The question is at what biaxial strain in the (0001) plane the maximum zone-centre phonon frequency without LO shift of NiTe (NiAs type) reaches 207.09 cm⁻¹, to within 0.60 cm⁻¹. It is answered by calculations with PBEsol in VASP. We can run at -1.5, -1, -0.5 and 0 % and at no other settings.

A first calculation at 0 % comes out at 215.36 cm⁻¹.

Value too high on the first run, at the limit of the range. With only one side left to try, -1 % is the obvious next step. It returns 207.43 cm⁻¹. This meets the target of 207.09 cm⁻¹ to within the tolerance, and the search ends.